## Screening crystals of space group Pm-3m for a given effective hole mass

Which of 9 crystals of space group Pm-3m has an effective hole mass of 0.823 mₑ, within 0.050 mₑ? We answer this by calculating the effective hole mass of one candidate after another with r2SCAN in VASP 6.6.1. Prior to these calculations, the structures were relaxed with PBEsol. Earlier calculations provide the band gap of each candidate, listed as follows.

```
candidate  band gap (eV)
Ca4SO3             3.356
KNa3I4             4.326
Ca4S3O             2.651
K3NaI4             4.319
Ca3PbSe4           1.295
Ba3MgS4            1.339
CaPb3Se4           0.578
Cs4ClF3            5.667
Na4IF3             5.328
```

For crystals of space group Pm-3m, earlier results indicate that the effective hole mass is mostly larger where the band gap is larger. This trend guides the search. As the first candidate, CaPb3Se4 has an effective hole mass of 0.118 mₑ. To raise the result, we select Ca4S3O, with a larger band gap of 2.651 eV. Its value is 0.792 mₑ. The search is thus complete after two runs, with this crystal as the result.